# The lattice parameter c of Hf3SiO8 (P2/m) as a function of pressure: search for the target value

Sought is the pressure at which Hf3SiO8 (P2/m) has a lattice parameter c of 9.3398 Å, within 0.0100 Å. Calculations with PBEsol in Quantum ESPRESSO are used. The settings available for runs are limited to 0, 4, 8 and 12 GPa.

Starting at 0 GPa, the result is 9.3676 Å. It is known that pressure usually shortens the lattice parameters. With the current value too high, 8 GPa was therefore chosen next, and 9.2708 Å was obtained.

A straight line through the last two runs reaches the target at about 2.3 GPa. The nearest available setting is 4 GPa, which gives 9.3159 Å. No setting meets the target. The target of 9.3398 Å lies between the results for the neighbouring settings 0 GPa and 4 GPa, but neither result is within the tolerance. The closest is 4 GPa, with 9.3159 Å. A straight-line interpolation between the two reaches the target at about 2.2 GPa.

Listed below are all of the runs mentioned, in the order in which they were performed.

```
pressure (GPa)	c (Å)
0	9.3676
8	9.2708
4	9.3159
```